Screening crystals that contain titanium for a target mean nearest-neighbour distance

The mean nearest-neighbour distance is to be calculated, candidate by candidate, for 14 crystals that contain titanium until one matches 2.828 Å within 0.030 Å. All runs use PBEsol in VASP.

The table lists each candidate with its known mean atomic mass.

```
candidate    structure  mean atomic mass (u)
TiAlCoIr          Pmmm                  81.5
Ti3NbCo8           R3m                  59.0
Zr3TiN4           Imma                  47.2
ZrTi2N3          P-3m1                  38.2
Ti3Ta2Co4Cu       P4mm                  80.5
TiTa3             R-3m                 147.7
ZrHfTi4N6           Pm                  45.4
TiInF4           P-43m                  39.8
Zr3Ti2Al           R32                  66.1
TiNbO4            Imm2                  34.1
Zr2HfTiO8         R-3m                  44.7
ScTi4AlN2        P-6m2                  36.4
HfTi7N8           P2/m                  39.1
RbLaTi2S6       P4/mmm                  51.2
```

The choice of the next candidate follows a trend seen in earlier results for crystals that contain titanium: a higher mean atomic mass mostly accompanies a larger mean nearest-neighbour distance.

The first candidate is TiAlCoIr, with a mean nearest-neighbour distance of 2.581 Å. To raise the result, the search moves to a higher mean atomic mass with TiTa3 (147.7 u), which gives 2.820 Å. This is the crystal sought, and the search ends after two runs.